Calculations with PET-OMat-S in UPET 0.3.1 are used to find the biaxial strain in the (010) plane at which the density of ScGaO3 (C2/m) equals 4.58 g/cm³ to within 0.01 g/cm³. Calculations are restricted to the settings -2.4, -1.2, 0, +1.2 and +2.4 %.

Starting at +2.4 %, the result is 4.28 g/cm³. Status: the value is too low. It is known that stretching a crystal usually lowers its density. Setting 0 % lies on the side this indicates, and its result is 4.43 g/cm³. The last two runs, joined by a straight line, point to roughly -2.4 %. Run at -2.4 %: 4.58 g/cm³. This is within tolerance of the target, and the search ends.

The table below lists all runs described above, in the order in which they were made.

| strain (%) | density (g/cm³) |
|---|---|
| 2.4 | 4.28 |
| 0 | 4.43 |
| -2.4 | 4.58 |